## Adjusting pressure to reach a target lattice parameter b for GeBi2Te2S2 (Imm2)

The aim is to find the pressure at which the lattice parameter b of GeBi2Te2S2 (Imm2) reaches 6.10 Å, within 0.01 Å. This is determined with PBE calculations in VASP. Runs are available at 0, 1.5, 3 and 6 GPa and at no intermediate or further settings.

At 6 GPa, the first calculation gives 5.94 Å. The result so far is too low. Since pressure usually shortens the lattice parameters, the next run used 1.5 GPa, which gave 6.10 Å. This meets the target within the tolerance. The search stops here, with two runs made in total.